Which crystal, of 11 crystals of space group R3m, reaches a volume per atom of 25.82 Å³, within 0.70 Å³? Candidates are calculated singly with PBE in VASP 6.6.1. For every candidate the mean atomic mass is known in advance:

| candidate | mean atomic mass (u) |
|---|---|
| MnZnTe2 | 93.9 |
| Cu4TeSeS2 | 65.6 |
| Zn2CdCu2O5 | 45.0 |
| HgPbSeS | 129.7 |
| Mg2Sn2As3 | 73.0 |
| GaIn3Bi2As2 | 122.7 |
| Cd3PbTe2Se2 | 119.7 |
| Fe2CoNi2Pt3 | 109.2 |
| CrAgTe2 | 103.8 |
| MgZnIN | 57.6 |
| Li2MgGe2Pb | 65.1 |

Earlier results for crystals of space group R3m show that those with a higher mean atomic mass mostly have a larger volume per atom. This guides the choice of candidate.

1. First: Fe2CoNi2Pt3. Result: 13.26 Å³.
2. Too low. Next comes HgPbSeS, with a higher mean atomic mass of 129.7 u. Result: 25.87 Å³.

A match. Search finished after two runs.